**Search over biaxial strain in the (11-20) plane for a chosen volume per atom of Cs2SnI3Br3 (R3m)**

This search determined the biaxial strain in the (11-20) plane at which the volume per atom of Cs2SnI3Br3 (R3m) equalled 40.2 Å³ within 0.1 Å³, using PET-MAD-S 1.6 in UPET. The available settings were limited to -2, -1, 0, +1 and +2 %, and no runs were made at other values.

The first run, at 0 %, gave 41.1 Å³. The value so far was too high. Since stretching a crystal usually gives it more volume, the next run used −2 %, which gave 40.2 Å³. This was within the tolerance, and the search ended.